We have 13 crystals that contain silicon. We want one whose maximum zone-centre phonon frequency without LO shift is 917 cm⁻¹, give or take 20 cm⁻¹. The maximum zone-centre phonon frequency without LO shift comes from PBEsol calculations in Quantum ESPRESSO 7.5, one crystal after another. The mean atomic mass is already known for each candidate. The table lists it.

| candidate | structure | mean atomic mass (u) |
|---|---|---|
| HfSiC2 | P-4m2 | 57.6 |
| SrSiO3 | cubic perovskite | 32.7 |
| HfPdSi | Pnma | 104.3 |
| Si2Ge | P-3m1 | 42.9 |
| Ti2SiSnO8 | Pmmm | 30.9 |
| SiO2 | C2 | 20.0 |
| MgSiO3 | R32 | 20.1 |
| Si3GeO8 | Immm | 23.7 |
| Ge2SiN4 | spinel | 32.8 |
| NiRuSi4 | P4/mmm | 45.4 |
| IrMoSi | half-Heusler | 105.4 |
| TaSi2 | I4/mmm | 79.0 |
| TiMoSi2 | P-6m2 | 50.0 |

In crystals that contain silicon, mean atomic mass and maximum zone-centre phonon frequency without LO shift mostly move in opposite directions: a higher mean atomic mass goes with a lower maximum zone-centre phonon frequency without LO shift. Earlier results show this, and we use it here.

1. We start with Si2Ge. The result is 489 cm⁻¹.
2. This is too low. So the next crystal should have a lower mean atomic mass. We take SiO2, with mean atomic mass 20.0 u. It gives 1179 cm⁻¹.
3. A straight line through the last two results puts the target at a mean atomic mass of about 28.7 u. Of the remaining candidates, Ti2SiSnO8 comes nearest (30.9 u). It gives 860 cm⁻¹.
4. The result is below the target. Next: a crystal with a lower mean atomic mass, namely Si3GeO8 (23.7 u). Result: 905 cm⁻¹.

This is the crystal we wanted. It took four runs.